## Screening films with (001) faces that contain oxygen by electron affinity

Which of 9 films with (001) faces that contain oxygen has an electron affinity of 4.68 eV, within 0.10 eV? We calculated the electron affinity for one candidate at a time with PBEsol in SIESTA. Earlier calculations give the band gap of each candidate:

| candidate | crystal structure | film | band gap (eV) |
|---|---|---|---|
| HfO2(001) | Pbca | 15.1 Å | 3.263 |
| TaAlO4(001) | P2/c | 7.3 Å | 2.923 |
| YTaO4(001) | P2_1 | 5.3 Å | 2.961 |
| ScTaO4(001) | P2/c | 10.1 Å | 3.290 |
| ZnO(001) | rock salt | 4.3 Å | 1.119 |
| ZrSiO4(001) | I4_1/a | 5.2 Å | 4.082 |
| BaLaHfBiO6(001) | – | 9 Å, Bi at the surface | 2.605 |
| CsClO4(001) | F-43m | 12.1 Å | 5.395 |
| Al4GeO8(001) | C2/m | 22.7 Å | 1.986 |

Going by earlier results for films with (001) faces that contain oxygen, candidates with a larger band gap should mostly have a smaller electron affinity, so the choice is made on that basis.

First up is YTaO4(001): its electron affinity comes out at 0.43 eV. Too low. A smaller band gap should help, so Al4GeO8(001) (1.986 eV) comes next, giving 4.75 eV. So this is the one, and the search is complete after two runs.